**Locating the strain along [1-100] under uniaxial stress at which Si5SnC6 (R3) attains a prescribed minimum direct gap**

This section follows a search for the strain along [1-100] under uniaxial stress that gives Si5SnC6 (R3) a minimum direct gap of 2.97 eV, within 0.01 eV, the minimum direct gap being calculated with r2SCAN in VASP 6.6.1. It should be said that the structures were not relaxed in these calculations but had been relaxed beforehand with PBE. Runs are possible at no settings other than -2.25, -1.5, -0.75 and 0 %, so the question can be answered only to within the spacing of this set.

The search opens with a run at 0 %, which gives 3.03 eV. The search began at an end of the available settings, where the result proved too high. With every remaining option on the opposite side, the natural next step was -1.5 %, and it produced 2.88 eV.

On a linear estimate based on the last two runs the target lies at roughly -0.60 %. Of the settings available, -0.75 % comes closest, and there the result is 2.96 eV. This meets the target 2.97 eV within the tolerance, which concludes the search after three runs.

A complete record of the runs, listed in the order of their execution, is given in the table below.

| strain (%) | minimum direct gap (eV) |
|---|---|
| 0 | 3.03 |
| -1.5 | 2.88 |
| -0.75 | 2.96 |